# Finding the biaxial strain in the (100) plane at which InCu3Ag2Sn2 (Pm) reaches a target in-plane stress

To find the biaxial strain in the (100) plane at which the in-plane stress of InCu3Ag2Sn2 (Pm) is -0.914 GPa, within 0.200 GPa, I ran a series of calculations with r2SCAN in VASP. I should add that I can only run the calculations at -2, -1, +1 and +2 % and at nothing in between.

The first setting was +2 %, with a result of 1.846 GPa. Since the value was too high and more stretching needs more tensile stress, the sensible next step was -1 %. It gave -1.021 GPa. This run, at -1 %, gave -1.021 GPa, which is close enough to -0.914 GPa, and so two runs were enough. Exactly -0.914 GPa would lie at about -0.89 %, going by an interpolation between the runs.